Which of 11 crystals that contain chlorine has a volume per atom of 14.341 Å³, within 0.800 Å³? The candidates are calculated one by one with PBEsol in VASP.

The table below lists the candidates together with their mean atomic masses, which are already known.

| candidate | mean atomic mass (u) |
|---|---|
| Sr2TlAsCl2 (P-6m2) | 87.6 |
| Ag2HCl (R-3m) | 63.0 |
| Li3Cl2F (I4/mmm) | 18.5 |
| TlPbBrCl2 (Pmma) | 112.5 |
| K3BiCl6 (Fm-3m) | 53.9 |
| CsAgCl2 (Cmcm) | 77.9 |
| Rb2CdPbCl6 (P4/mmm) | 70.3 |
| Ca5Br8Cl2 (P4/n) | 60.7 |
| PbBrCl (P4/nmm) | 107.5 |
| Cs3BrCl2 (Immm) | 91.6 |
| KAuCl2 (Amm2) | 76.7 |

Among crystals that contain chlorine, a higher mean atomic mass has mostly gone with a larger volume per atom in earlier results, and the search makes use of this.

The first candidate is KAuCl2, whose volume per atom comes out as 25.065 Å³. This is too high, so a crystal with a lower mean atomic mass is taken next: K3BiCl6, whose mean atomic mass is 53.9 u. It gives 34.854 Å³. Against the rule of thumb, K3BiCl6 lies further from the target than the previous candidate. The mean atomic mass alone therefore does not determine the result, and the search proceeds. As the value exceeds the target, the next candidate is chosen with a lower mean atomic mass. This is Li3Cl2F (18.5 u), which yields 14.181 Å³. This crystal is the one looked for, and no further candidates need to be examined.